The question here is which of 13 crystals of space group Cm has a minimum direct gap of 0.918 eV to within 0.100 eV. We calculate the minimum direct gap candidate by candidate with r2SCAN+rVV10, using VASP 6.6.1. All structures were taken from an earlier relaxation with PBEsol.

The mean atomic mass of each candidate is already available, as the following table shows.

\begin{tabular}{lr}
\hline
candidate & mean atomic mass (u) \\
\hline
HfIn2SiO7 & 49.84 \\
ScGa2In3N6 & 51.08 \\
CdH2O2 & 29.28 \\
AlGa2InAs4 & 72.62 \\
YSc3B2N6 & 27.45 \\
Si7Ge5 & 46.65 \\
ScGa2In3As6 & 81.53 \\
YAlGaN3 & 37.94 \\
MgZn2O3 & 33.84 \\
Al4Ga3As5P2 & 53.83 \\
BaSrTi2O6 & 41.67 \\
YSc2In2N5 & 47.85 \\
Sc3InO6 & 34.57 \\
\hline
\end{tabular}

Earlier work on crystals of space group Cm shows that their mean atomic mass and minimum direct gap mostly move in opposite directions: a higher mean atomic mass tends to mean a smaller minimum direct gap. This informs our choice.

Calculating YAlGaN3 first, we find a minimum direct gap of 2.889 eV.

Being above the target, this calls for a candidate with a higher mean atomic mass. AlGa2InAs4, at 72.62 u, gives 0.851 eV.

This is within the tolerance of the target value, so this crystal is the one we were looking for, found after two runs.